Target: a film height of 2.52 Å ± 0.01 Å for GeSe (single layer). The setting varied is biaxial strain in its plane, and each run is a PBE calculation in VASP 6.6.1. The available settings are limited to -3, -1.5, 0, +1.5 and +3 %.

Starting at +1.5 %, the value obtained is 2.57 Å.

Too high so far. To establish the direction, a second point is taken at +3 %, which yields 2.53 Å.

This is within the tolerance of the target, so the search ends here.